The task is to find the biaxial strain in the (0001) plane that brings the longitudinal speed of sound of MgGeN2 (P3m1) to 7.138 km/s, within 0.010 km/s. Calculations with PBEsol in Quantum ESPRESSO answer it. We restrict the search to -0.75, 0, +0.75 and +1.5 %, since the setup allows runs at these settings only.

At 0 %, the first calculation yields 7.329 km/s. Too high so far. To learn which way to go, we add a run at -0.75 %, which gives 7.408 km/s. By a linear estimate, the target lies at about +1.81 %. The run at +1.5 %, the nearest available setting, gives 7.142 km/s. This lies within the tolerance, and the search closes after three runs.

The following table collects every run from the steps above in the order we carried them out.

\begin{tabular}{lr}
\hline
strain (\%) & longitudinal speed of sound (km/s) \\
\hline
0 & 7.329 \\
-0.75 & 7.408 \\
1.5 & 7.142 \\
\hline
\end{tabular}